**Crystals of space group R-3m: looking for a chosen Debye temperature**

I look for a Debye temperature of 647.0 K, within 30.0 K, among 11 crystals of space group R-3m. The calculations are done with PET-OMAD-S in UPET 0.3.1, one crystal at a time.

Each candidate comes with a known mean atomic mass, given in this table.

| candidate | mean atomic mass (u) |
|---|---|
| Sc6AlN7 | 28.2 |
| RbLuTe2 | 128.9 |
| WMoO6 | 47.0 |
| Cu | 63.5 |
| NaGaSe2 | 62.7 |
| ZrMoN2 | 53.8 |
| Zr2TiB6 | 32.8 |
| Ag5Pt3 | 140.6 |
| NaScS2 | 33.0 |
| LiSbS2 | 48.2 |
| Hf3Nb2CN4 | 78.9 |

Within crystals of space group R-3m, earlier results point to a trend: the mean atomic mass and the Debye temperature mostly move in opposite directions. I choose the next candidate with this in mind. The first candidate is Cu. It gives 355.2 K. The result is too low. The next candidate should have a lower mean atomic mass, so I take Sc6AlN7, with 28.2 u, and obtain 888.0 K. From a linear estimate based on the last two results, the target should lie near a mean atomic mass of 44.2 u. The closest remaining candidate is WMoO6 (47.0 u). It gives 633.2 K. This is near enough to 647.0 K, and I take this crystal as the one sought.